## Finding a crystal with a specified density among crystals of three elements

The search is for a crystal among 12 crystals of three elements whose density is 5.26 g/cm³ within 0.10 g/cm³. Calculations with PBE+D3(BJ) in Quantum ESPRESSO are done for one candidate at a time.

Already known for each candidate is the mean atomic mass, as listed here:

```json
[
  {"candidate": "Li5PH2", "structure": "P4/mmm", "mean atomic mass (u)": 8.46},
  {"candidate": "Ga6PN5", "structure": "P-6m2", "mean atomic mass (u)": 43.28},
  {"candidate": "LiSbO2", "structure": "P4mm", "mean atomic mass (u)": 40.17},
  {"candidate": "MgGeO2", "structure": "P4mm", "mean atomic mass (u)": 32.23},
  {"candidate": "B2AsN", "structure": "Cmm2", "mean atomic mass (u)": 27.64},
  {"candidate": "AuSO3", "structure": "P2_1/m", "mean atomic mass (u)": 55.41},
  {"candidate": "HgIBr", "structure": "P-4m2", "mean atomic mass (u)": 135.80},
  {"candidate": "Cd2PCl", "structure": "R3m", "mean atomic mass (u)": 72.81},
  {"candidate": "ZnSnSe2", "structure": "R3m", "mean atomic mass (u)": 85.51},
  {"candidate": "LaAlO3", "structure": "cubic perovskite", "mean atomic mass (u)": 42.78},
  {"candidate": "Al6SiGe", "structure": "P-6m2", "mean atomic mass (u)": 32.83},
  {"candidate": "SbSeS", "structure": "C2/m", "mean atomic mass (u)": 77.60}
]
```

Earlier results for crystals of three elements indicate that those with a higher mean atomic mass mostly have a higher density, and the choice was guided by this.

The search begins with Cd2PCl. Its density comes out as 4.37 g/cm³. As the result is below the target, ZnSnSe2 was chosen next for its higher mean atomic mass (85.51 u). This gives 5.29 g/cm³. With the target of 5.26 g/cm³ matched within tolerance, the search ends at this crystal after two runs.